We look for the strain along [11-20] under uniaxial stress that gives GaTlSeS (P-6m2) a volume per atom of 27.48 Å³, within 0.02 Å³. Each run is an rVV10 calculation in the unnamed plane-wave code. Runs were possible at a fixed set of settings only. These were 0, +1, +2 and +3 %.

A first calculation at 0 % gives 27.16 Å³. It is known that stretching a crystal usually gives it more volume. With the value too low, the search turns to +1 %. The result there is 27.27 Å³. A straight line through the last two runs hits the target at about +2.9 %. The nearest available setting is +3 %. It gives 27.49 Å³. The target is reached, and the search ends after three runs.